The target is a Fermi velocity of 6.910 ×10⁵ m/s for WN (WC type), within 0.004 ×10⁵ m/s. The setting to vary is strain along [0001] under uniaxial stress. Each run uses optB88-vdW in CP2K. The settings at which a calculation may be performed are restricted to 0, +1.5, +3 and +4.5 %.

The first run is at +3 %. It gives 6.848 ×10⁵ m/s. The value is too low. With one run, the direction is open. A second run at +1.5 % yields 6.908 ×10⁵ m/s. This is within the tolerance. The search ends here.